The aim is to find the number of layers at which AuBr (P4_2/ncm) has an electron affinity of 3.34 eV (within 0.02 eV), using HSE06@PBE calculations carried out with GPAW 26.7.0. The geometries used here come from an earlier relaxation with PBE+D3(BJ). Only the settings 1, 2, 3 and 5 layers were accessible in the calculations.

Starting at 1 layer, the calculation yields 2.99 eV. The first run was made at one end of the available range, and its result was too low. Only settings on one side of it therefore remain, and the next run uses 3 layers, which gives 3.33 eV. Since this is within the tolerance, no further runs are needed, and the search is complete after two runs.